At which strain along [001] under uniaxial stress does the Poisson's ratio of CaS (rock salt) reach 0.2153, within 0.0006? We answer this with PBEsol calculations in Quantum ESPRESSO. Only the settings -2, -1, 0, +1 and +2 % can be used.

The search begins at 0 %, which gives 0.2222. This is too high. One run does not show which way to go, so a second run is made at +1 %. It gives 0.2190.

A straight line through the last two runs reaches the target at about +2.2 %. The nearest available setting is +2 %. It gives 0.2155. The result meets the target of 0.2153 within the tolerance. The search ends after three runs.